At what strain along [010] under uniaxial stress is the volume per atom of GaIn5Sb6 (Pm) 33.37 Å³, to within 0.03 Å³? We find out with PET-OMAD-S calculations in UPET. Runs are possible only at -1.2, 0, +1.2 and +2.4 %.

A run at 0 % opens the search with 33.55 Å³. The value so far is too high. Since stretching a crystal usually gives it more volume, the next run uses -1.2 %. It gives 33.36 Å³. This meets the target of 33.37 Å³ within the tolerance, and the search stops. By interpolation between the runs, exactly 33.37 Å³ would lie near -1.14 %.